For ScOF (P2_1/c), the effective electron mass should reach 2.286 mₑ, within 0.010 mₑ. The biaxial strain in the (001) plane needed is found with PBEsol in Quantum ESPRESSO. The choice is limited to -1, 0, +1 and +2 %, since runs are possible only there.

The first result, at 0 %, is 2.392 mₑ. This is too high, and one run does not show which way to go, so a second run follows at +2 %. It gives 2.505 mₑ. Through the last two results, a straight line meets the target at about -1.9 %, so the next run is at -1 %. It gives 2.281 mₑ. That is close enough to 2.286 mₑ. The search needed three runs in all.

All runs described above are collected here in order.

```
strain (%),electron mass (mₑ)
0,2.392
2,2.505
-1,2.281
```